The aim is to find the biaxial strain in the (001) plane at which the density of LaMn4Al8 (I4/mmm) equals 4.76 g/cm³, within a tolerance of 0.01 g/cm³. The calculations use PBEsol in VASP 6.6.1. The set of settings at which calculations were possible is limited to -2.25, -1.5, -0.75 and 0 %.

The starting point is -2.25 %, for which the calculation returns 4.93 g/cm³. At this stage the result is too high. It is known that stretching a crystal usually lowers its density, and the search therefore moves to -0.75 %. This setting gives 4.81 g/cm³. On a linear estimate from the last two points, the target should be reached at roughly -0.13 %. At 0 %, the nearest setting available, the calculation gives 4.76 g/cm³. Since this agrees with the target of 4.76 g/cm³ to within the tolerance, the search concludes after three runs.